# Screening crystals that contain silicon by minimum direct gap

Among 12 crystals that contain silicon, the task is to find one with a minimum direct gap of 1.48 eV, within 0.20 eV. Candidates were run with r2SCAN+rVV10 in the unnamed code, one by one.

Below, each candidate is listed with its formation energy as found in earlier calculations.

| candidate | structure | formation energy (eV/atom) |
|---|---|---|
| SiSbTe3 | R-3 | −0.136 |
| Zn4SiGeSn2O12 | R3 | −1.922 |
| HfSiO4 | P6_3mc | −3.219 |
| SiPbS4 | P-4m2 | −0.346 |
| HfSiSn2O8 | Cmmm | −2.572 |
| Si2Ge | P3m1 | 0.011 |
| SiSn2PbO8 | P2 | −1.855 |
| Zn2SiSnP4 | I-4 | −0.322 |
| TiSiO4 | P6_3mc | −3.094 |
| Si3GeO8 | P3m1 | −2.651 |
| SiPS3 | Pc | −0.258 |
| SiGeSn2O8 | P2 | −2.138 |

Among crystals that contain silicon, a higher formation energy has mostly gone with a smaller minimum direct gap in earlier results, and the search uses this. A first calculation for SiSbTe3 yields a minimum direct gap of 0.72 eV. Since the value is too low, the next candidate should have a lower formation energy. That is SiPbS4, at −0.346 eV/atom, and it yields 1.07 eV. Too low, so we looked for a lower formation energy. The choice is Zn4SiGeSn2O12, whose formation energy is −1.922 eV/atom, and the result is 2.54 eV. Above the target, so the search turns to a higher formation energy. For SiSn2PbO8, with a formation energy of −1.855 eV/atom, the result is 1.58 eV. This crystal is the one we were looking for, so the search stops here.